For ZnCd3O4 (P-43m), we are looking for the biaxial strain in the (001) plane that gives a strain normal to the plane of −1.566 % within 0.200 %. Each run is a PBE calculation in the unnamed plane-wave code. Only -1, -0.5, +0.5 and +1 % are open to us as settings for the runs.

The first run, at −0.5 %, gives 0.816 %. Our current value is too high, and a crystal that is stretched in a plane usually gets thinner across it. That tells us which side to search, so the next setting was +0.5 %, giving −0.831 %. A linear estimate from the last two runs points to about +0.95 %. The nearest available setting is +1 %, and it gives −1.669 %. This meets the target of −1.566 % within the tolerance, and the search is finished.